### Finding the biaxial strain in the (11-20) plane at which SiGe4Sn3 (P3m1) reaches the wanted volume per atom

I search for the biaxial strain in the (11-20) plane that gives SiGe4Sn3 (P3m1) a volume per atom of 25.789 Å³, within 0.060 Å³. The runs use PBEsol in VASP 6.6.1. Keep in mind that the setup allows -3.6, -2.4, -1.2 and 0 % and nothing else.

The first run, at 0 %, gives 26.599 Å³. The value so far is too high. Since stretching a crystal usually gives it more volume, I move to −2.4 %, which gives 25.805 Å³. It falls within the tolerance, which ends the search after two runs.